## Searching among films that contain arsenic for a chosen ionisation energy

Here we search among 13 films that contain arsenic for a crystal with an ionisation energy of 5.92 eV, give or take 0.04 eV. Each candidate is calculated separately with HSE06 in VASP. It is important to know that the atomic positions and cell shapes came from an earlier relaxation with PBE. Before we start, it helps to look at what earlier calculations tell us. The following table gives the band gap for each candidate.

```
candidate,crystal structure,film,band gap (eV)
In2SbAs(110),–,"9 Å, As at the surface",1.1
Mg2Sn2As3P(11-20),–,"9 Å, P at the surface",1.2
AlGa2Sb2As(010),Imm2,4.3 Å,1.8
Al2Ga2InAs5(010),Cm,6.2 Å,1.0
Al2AsP(11-20),P3m1,11.9 Å,2.3
Al5AsP4(100),I-4,13.2 Å,1.0
AlAs(11-20),wurtzite,6.1 Å,1.7
Zn2Si2BiAsP2(11-20),–,"8 Å, Bi at the surface",0.2
Ga3SbAs2(100),I-4m2,8.4 Å,1.3
GaIn2As3(11-20),P3m1,8.6 Å,1.5
In3SbAsP(100),Imm2,11.1 Å,1.0
Al3SbAsP(010),Imm2,4.1 Å,2.1
Al5As3P2(11-20),R3m,8.0 Å,1.9
```

For films that contain arsenic, earlier results suggest that a larger band gap usually goes together with a higher ionisation energy. This gives us a useful hint about which candidate to try next.

Our first choice is GaIn2As3(11-20). Its ionisation energy turns out to be 5.35 eV. This is too low, so we next try a crystal with a larger band gap: Al3SbAsP(010), whose band gap is 2.1 eV. It gives 5.50 eV. The result is too low. Following our rule, we turn to Al2AsP(11-20), which has a larger band gap of 2.3 eV, and obtain 5.94 eV. Al2AsP(11-20) meets the target with 5.94 eV, so the search ends after three runs.